How the biaxial strain in the (10-10) plane can be chosen to give Si (P6_3/mmc) a required strain normal to the plane

The task is to find the biaxial strain in the (10-10) plane at which Si (P6_3/mmc) has a strain normal to the plane of 1.826 %, allowing a deviation of 0.200 %. To do so, we perform calculations with modified Tersoff in LAMMPS. The calculations can be carried out only at the following settings: -3, -1.5, +1.5 and +3 %.

A first calculation is made at +3 %. The result is -1.684 %. Our result is too low, and we use what is known to decide the next step. As a crystal that is stretched in a plane usually gets thinner across it, the appropriate setting is -1.5 %. With it we obtain 0.808 %. Assuming a straight line through the two most recent points, we expect the target at about -3.3 %. The run at -3 %, the nearest available setting, gives 1.697 %. Since this value is close enough to the target of 1.826 %, the search is complete. It took three runs.